Crystals of space group P2/m that contain tellurium: looking for a chosen mean nearest-neighbour distance

This search covers 15 crystals of space group P2/m that contain tellurium. The goal is a mean nearest-neighbour distance of 2.60 Å within 0.02 Å, and we calculate candidates one at a time using PBE in VASP.

Below is the mean atomic mass for all candidates, known before the search starts.

| candidate | mean atomic mass (u) |
|---|---|
| Pb6TeS5 | 127.6 |
| NbSnTe2Se2 | 104.1 |
| ZrCrAgTe4 | 108.8 |
| Zr2NbSnTe8 | 117.9 |
| Pb2TeSe | 155.2 |
| Co3PtTe4 | 110.3 |
| MgZnPb6Te8 | 147.1 |
| Hg4Te2SeS | 146.1 |
| NbMoTe2Se2 | 100.3 |
| Li2ScTaTe4 | 93.8 |
| In2TeS | 97.3 |
| Sc4Te3O3 | 61.1 |
| Co3CuTe4 | 93.8 |
| Co3NiTe4 | 93.2 |
| ZnHgPb6Te8 | 158.1 |

Among crystals of space group P2/m that contain tellurium, a higher mean atomic mass has mostly gone with a larger mean nearest-neighbour distance in earlier results. We use that to guide the choice. We start with NbMoTe2Se2, which gives a mean nearest-neighbour distance of 2.64 Å. Being too high, this points towards a lower mean atomic mass. The candidate Li2ScTaTe4, with a mean atomic mass of 93.8 u, gives 2.87 Å. With Li2ScTaTe4, the result went the wrong way despite the rule of thumb. The mean atomic mass is not the whole story, but we continue. Being too high, this points towards a lower mean atomic mass. The candidate Sc4Te3O3, with a mean atomic mass of 61.1 u, gives 2.41 Å. That is too low, so a crystal with a higher mean atomic mass is next: Co3NiTe4, whose mean atomic mass is 93.2 u. It gives 2.61 Å. That fits the target of 2.60 Å, so this crystal is the answer.